Choice of the biaxial strain in the (010) plane for a wanted density in Ta2WMoS8 (Pmm2)

The biaxial strain in the (010) plane is sought at which the density of Ta2WMoS8 (Pmm2) reaches 7.131 g/cm³, within 0.020 g/cm³. This is answered by calculations with PBE+D3(BJ) in VASP. Only the settings -3, -2, -1 and 0 % are available for runs.

The first run is made at 0 %. It gives 6.870 g/cm³.

-1 % is chosen next. The reason is that the current value is too low and stretching a crystal usually lowers its density. The run at -1 % gives 7.001 g/cm³.

The target is placed at about -2.0 % by a straight line through the last two runs. The run at -2 %, the nearest setting, gives 7.130 g/cm³.

The target of 7.131 g/cm³ is therefore reached within the tolerance. The search stops here.